The task is to pick out, from 13 crystals that contain antimony, one with a formation energy of −2.258 eV/atom within 0.090 eV/atom. The candidates are calculated singly with PBE+U in VASP.

The mean atomic mass is already known for every candidate and is listed below.

```
candidate    structure  mean atomic mass (u)
Na2NiSbF7         Imma                  32.7
Ni3SbF12         Im-3m                  32.9
Eu3Rh3Sb4        I-43d                 125.2
Y2CrSbO7          Imma                  42.1
SrCr2Sb2O8         R-3                  43.3
EuNi2GeSb       P4/nmm                  92.7
Eu6Zn23Sb        Fm-3m                  84.6
Ba5Fe2SbO10     I4/mmm                  60.0
V4Sb2O11          C2/m                  36.7
Gd4HfSb9          P4/n                 136.0
CrHgSbO4          Pnma                  62.6
Fe2Sb2O7      I4_1/amd                  42.5
Mn2CoSb2O8      P2_1/c                  41.6
```

In earlier results for crystals that contain antimony, those with a higher mean atomic mass have tended to show a higher formation energy, and we use that to choose the next candidate.

Our first calculation, for EuNi2GeSb, gives −0.482 eV/atom. To bring the value down to the target, we chose a crystal with a lower mean atomic mass, namely Na2NiSbF7 at 32.7 u. The result is −2.700 eV/atom. From the last two points, a straight line suggests a mean atomic mass of about 44.7 u. We picked SrCr2Sb2O8, the closest remaining candidate at 43.3 u, and got −2.096 eV/atom. Drawing a straight line through the two latest results, the target should sit at a mean atomic mass of roughly 40.5 u. Among those left, Mn2CoSb2O8 is nearest at 41.6 u. Its result is −1.733 eV/atom. The rule of thumb did not hold for Mn2CoSb2O8, whose result is further from the target. Other factors besides the mean atomic mass play a part, so we keep going. To bring the value down to the target, we chose a crystal with a lower mean atomic mass, namely Ni3SbF12 at 32.9 u. The result is −2.272 eV/atom. This crystal meets the target of −2.258 eV/atom, which completes the search.